Which of 12 crystals of space group Cm has a Young's modulus of 99.19 GPa, within 9.00 GPa? The Young's modulus is calculated with PET-OMat-S in UPET 0.3.1, one candidate at a time. The table gives the mean nearest-neighbour distance of the candidates, known from earlier calculations.

| candidate | mean nearest-neighbour distance (Å) |
|---|---|
| AlGa3Au2P6 | 2.37 |
| Be6TeSe5 | 2.25 |
| Ti3W3C5 | 2.08 |
| Nb3WC2 | 2.17 |
| Ni7IrSi8 | 2.31 |
| CoPt6IrSi8 | 2.39 |
| Al5GaSbP5 | 2.40 |
| ZnIn2Te3Se | 2.63 |
| Fe2NiPdB2 | 2.10 |
| GaIn2SbAs2 | 2.60 |
| Mg4In8SbAs3 | 2.82 |
| Al4InAs2P3 | 2.43 |

For crystals of space group Cm, earlier results link a larger mean nearest-neighbour distance to a lower Young's modulus in most cases. The choice of the next candidate follows this trend. First comes ZnIn2Te3Se. Its Young's modulus is 36.71 GPa. The value is too low. With a smaller mean nearest-neighbour distance of 2.43 Å, Al4InAs2P3 is next and gives 101.06 GPa. The result lies within the tolerance, so this crystal is the one sought. The search took two runs.